We look for the biaxial strain in the (100) plane that brings the volume per atom of Zn2CdTe3 (C222_1) to 31.39 Å³, within 0.02 Å³, calculating each setting with revPBE+D3 in SIESTA. The settings available for the runs are 0, +0.75, +1.5 and +2.25 %, and no others.

We start at 0 % and get 30.98 Å³.

So far the result is too low. We know that stretching a crystal usually gives it more volume, so the next run uses +0.75 %. It gives 31.13 Å³.

A straight line through the last two runs reaches the target at about +2.05 %. The nearest available setting is +2.25 %, which gives 31.39 Å³.

That result is close enough to the target of 31.39 Å³, and we stop after three runs.